This section determines the share of Ge replaced by Si required for Ge3Sn3N8 (Imm2) to reach a bulk modulus of 217.6 GPa within 1.0 GPa. All runs were performed in the unnamed code at the HSE06 level. Of all conceivable settings, runs are possible only at 0, 33.3, 66.7 and 100 %.

The first run, at 33.3 %, gave 225.8 GPa. The value exceeds the target, and with a single point the direction of change is unknown. A second calculation at 100 % gave 244.7 GPa. Joining the last two results by a straight line puts the target at roughly 4 %. At 0 %, the nearest available setting, the result was 217.9 GPa. With this result inside the tolerance, the search was concluded after three runs.